SiGeO4 (Cmmm): finding the strain along [100] under uniaxial stress that gives the wanted band gap

To find the strain along [100] under uniaxial stress at which the band gap of SiGeO4 (Cmmm) comes to 2.651 eV, give or take 0.009 eV, I did a series of PBE runs in Quantum ESPRESSO. The only settings available for runs are -2, -1, 0, +1 and +2 %.

I began with 0 % and got 2.740 eV.

That is too high, and one run does not show which way to go, so I tried −1 %. It gives 2.787 eV.

By a straight line through the two latest results the target lies at about +1.9 %. At +2 %, the closest available, I get 2.655 eV.

That is close enough to 2.651 eV, so I ended the search here.